Screening crystals of three elements for a wanted value of the maximum zone-centre phonon frequency without LO shift

This experiment searches 13 crystals of three elements for a maximum zone-centre phonon frequency without LO shift of 630 cm⁻¹, allowing 30 cm⁻¹ either way. Each candidate is calculated separately with PBEsol, using VASP.

The table below summarises the mean nearest-neighbour distance for each candidate, taken from earlier calculations.

```
candidate  structure  mean nearest-neighbour distance (Å)
CaAg2S2        P-3m1                               2.6336
Tl3AsO3          R3m                               2.1374
CaPbO3           R-3                               2.1870
ScTlTe2       P4/mmm                               3.2471
GaAuS2         I-42d                               2.3408
Zn2SeS         P-4m2                               2.3605
GaH2F         P4/mmm                               1.7699
Zr3CN2         P-3m1                               2.2841
Ge2N2O          Imm2                               1.7926
Cd3Te2Se       P-3m1                               2.9160
Ga2InP3         Imm2                               2.3807
Cd3SnS4       P4/mmm                               2.6882
ScNi3B2       P6/mmm                               2.1859
```

In earlier results for crystals of three elements, those with a larger mean nearest-neighbour distance mostly had a lower maximum zone-centre phonon frequency without LO shift. This trend is used to decide which candidate to try next.

We start with GaH2F. Its maximum zone-centre phonon frequency without LO shift comes out as 1752 cm⁻¹. The value is too high, so the search turns to a larger mean nearest-neighbour distance: Cd3SnS4, at 2.6882 Å, gives 257 cm⁻¹. A straight line through the last two results puts the target at a mean nearest-neighbour distance of about 2.4591 Å. Of the remaining candidates, Ga2InP3 comes nearest (2.3807 Å), and it gives 374 cm⁻¹. The result lies below the target, which points to a smaller mean nearest-neighbour distance. The next candidate is Tl3AsO3, with 2.1374 Å, and it gives 635 cm⁻¹. With this the search is complete. This crystal meets the target of 630 cm⁻¹ within the tolerance.